## The formation energy of FeSbS (P2_1/c) as a function of share of Sb replaced by As, and where it meets the target

At what share of Sb replaced by As does the formation energy of FeSbS (P2_1/c) come to -0.5074 eV/atom, within 0.0020 eV/atom? Calculations with PBEsol in VASP will settle this. It is worth stating the constraint explicitly: the only settings available for runs are 0, 25, 50, 75 and 100 %.

We begin at 25 % and obtain -0.5116 eV/atom. The value is below the target. With a single point the direction is not yet known, so a second run follows at 75 %. It gives -0.5555 eV/atom. The step led away from the target, so we switch to 0 % on the other side, which gives -0.5063 eV/atom. This result is within the tolerance, so the search is finished. If we interpolate between the runs, the value of exactly -0.5074 eV/atom falls near 5.2 %.